Objective: find the thickness of a film with (0001) faces at which the minimum direct gap of MgSnO3 (R-3) reaches 2.95 eV within 0.02 eV. Each run is a PBEsol calculation in Quantum ESPRESSO. Runs are available only at the following settings: 4.7, 9.4, 14.1 and 18.8 Å.

Run 1, at 14.1 Å: 3.00 eV. The value is too high, and the direction of change is not yet known. A second run at 4.7 Å gives 3.28 eV.

Direction wrong. Next run on the opposite side, at 18.8 Å: 2.94 eV. This is within the tolerance, and the search ends.